### Finding a target band gap among crystals that contain selenium

Among 10 crystals that contain selenium, one with a band gap of 0.79 eV, within 0.08 eV, is sought. Calculations use HSE06+D3 in VASP, for one candidate at a time.

The table below gives the volume per atom of every candidate. These values come from earlier calculations.

| candidate | volume per atom (Å³) |
|---|---|
| H3SeC4 (P2_1/c) | 12.7 |
| WMoSe4 (Pm) | 20.3 |
| PH2SeC8F3 (P-1) | 13.2 |
| MgGa2Se4 (R-3m) | 24.3 |
| ZrSeS (P1) | 24.7 |
| P8Se11S (P1) | 26.3 |
| Zr3SeS5 (R3) | 23.7 |
| BiSb3Te4Se2 (Pm) | 31.0 |
| Bi4As2Se3 (P-3m1) | 27.8 |
| As2Se3 (Pnma) | 24.7 |

Earlier results for crystals that contain selenium show that those with a larger volume per atom mostly have a smaller band gap. This guides the choice of candidate.

The search begins with MgGa2Se4, which gives a band gap of 1.32 eV. This lies above the target. We therefore try Bi4As2Se3, whose volume per atom is larger, at 27.8 Å³. Its result is 0.74 eV. This crystal meets the target of 0.79 eV. No more candidates need testing.